At which pressure does WS2 (R3m) have a band gap of 0.860 eV? A deviation of up to 0.005 eV is accepted. The search uses TPSS calculations run in VASP 6.6.1. The crystal structures had been relaxed with PBE+D3(BJ) before these calculations. Runs are possible only at the following settings: 0, 0.5, 1 and 1.5 GPa.

The first setting is 1 GPa. It yields 0.824 eV. The value is too low. A single run cannot show the direction. So a second run is made at 0.5 GPa, giving 0.860 eV. The target of 0.860 eV is met within the tolerance. The search stops here.